For YOs2ReSi2 (Cmmm), the question is what pressure gives a lattice parameter a of 5.5532 Å, within 0.0030 Å. Runs at different settings were calculated in VASP 6.6.1 with optB86b-vdW. No settings other than 0, 1.5, 3, 4.5 and 6 GPa can be used in the calculations.

The value at 0 GPa, the first setting tried, is 5.5667 Å.
At this stage the value is too high. Since pressure usually shortens the lattice parameters, the search moved to 3 GPa, and the calculation there gave 5.5383 Å.
Drawing a straight line through the last two results puts the target at about 1.4 GPa. The closest available setting is 1.5 GPa, and there the value is 5.5523 Å.
This result is close enough to the target of 5.5532 Å, and the search stops after three runs.